The aim of this search is to find which of 15 crystals that contain oxygen has a volume per atom of 21.98 Å³, within 0.40 Å³. The volume per atom is calculated for one candidate at a time with MACE-MPA-0 in MACE.

The table below gives the known mean atomic mass for every candidate.

```
candidate       structure  mean atomic mass (u)
Hf2Si2SO7              Cm                  46.4
TiVO4                  Cm                  27.1
Ba2In2HgO6           R-3m                  72.8
Ba2Zr3NbPb2O12       I4mm                  62.4
LiNbO3                R-3                  29.6
LuGaIn2O6           P-6m2                  57.0
Ba2LaCu2BiO7         Pmm2                  66.3
Al3InCd2O8             Cm                  39.2
ScTaCO              P-6m2                  63.5
SnPb3O4              I4mm                 100.5
ZnCdW2O8               P2                  56.1
Mg8ZnCdO10           C2/m                  26.6
KZr2BiO6             Pmm2                  52.7
Zn2SiO4            I4/mmm                  31.8
Ba2TaOsO6          P4/mmm                  74.2
```

Among crystals that contain oxygen, earlier results indicate that a higher mean atomic mass mostly goes with a larger volume per atom. The selection of candidates is guided accordingly.

The search started from Zn2SiO4, for which the calculated volume per atom is 9.50 Å³. The last result is too low, so a crystal with a higher mean atomic mass was taken next: SnPb3O4, with a mean atomic mass of 100.5 u. It gave 22.04 Å³. As this agrees with the target of 21.98 Å³, the crystal in question is the one sought, found after two runs.